What strain along [0001] under uniaxial stress gives MgSiO3 (R-3) a volume per atom of 8.897 Å³, within 0.010 Å³? PBEsol calculations in the unnamed code provide the answer. The choice is limited to -2, -1, 0, +1 and +2 %, since runs are possible only there.

The first result, at +2 %, is 8.970 Å³. So far the result is too high, and stretching a crystal usually gives it more volume. The search therefore continues with 0 %, giving 8.837 Å³. A straight line through the last two runs reaches the target at about +0.9 %. The nearest available setting, +1 %, gives 8.903 Å³. The search therefore ends, since the result is within the tolerance.